The question is which biaxial strain in the (0001) plane gives Zn2GeSnO6 (R3) a strain normal to the plane of 1.5 %, allowing a deviation of 0.1 %. I answer it with VASP, at the PBEsol level. The available settings are limited to -1.6, -0.8, +0.8 and +1.6 %. No other settings can be run.

Beginning with +0.8 %, I get -0.7 %.

Because a crystal that is stretched in a plane usually gets thinner across it, a value that is too low tells me which side to search. I choose -0.8 % and obtain 0.7 %.

Drawing a straight line through the two latest results, I expect the target at roughly -1.71 %. The nearest setting I can use is -1.6 %. It gives 1.5 %.

This is within the tolerance, so I stop here.

All runs mentioned above appear in the following table in the order of their making.

| strain (%) | normal strain (%) |
|---|---|
| 0.8 | -0.7 |
| -0.8 | 0.7 |
| -1.6 | 1.5 |